The question is at which biaxial strain in the (0001) plane the in-plane stress of SiO2 (P3_221) comes to 1.03 GPa, within 0.20 GPa. The runs use r2SCAN in VASP. Calculations can be done at -2.4, -1.2, +1.2 and +2.4 % and at no other setting.

First run at −1.2 %. Result: −1.17 GPa.

The value is too low. We know that more stretching needs more tensile stress. So we move to +1.2 %. The result is 1.01 GPa.

This is close enough. The search stops.